We now ask at which pressure the mean nearest-neighbour distance of ZrTaSiGe (Pmm2) reaches 2.618 Å, to within 0.003 Å, and we answer this with calculations using PET-OMAD-S in UPET. We should keep in mind that runs are possible only at 0, 4, 8 and 16 GPa.

The first run, at 16 GPa, gives 2.589 Å. So far the result is too low. Physics tells us that pressure usually brings the atoms closer together, and following that hint we move to 4 GPa, where the value comes out at 2.632 Å. By a linear estimate from the last two runs, the target should lie at about 7.9 GPa. The run at 8 GPa, the nearest setting available, gives 2.616 Å. With 2.616 Å at 8 GPa, the target of 2.618 Å is reached, and the search ends after three runs.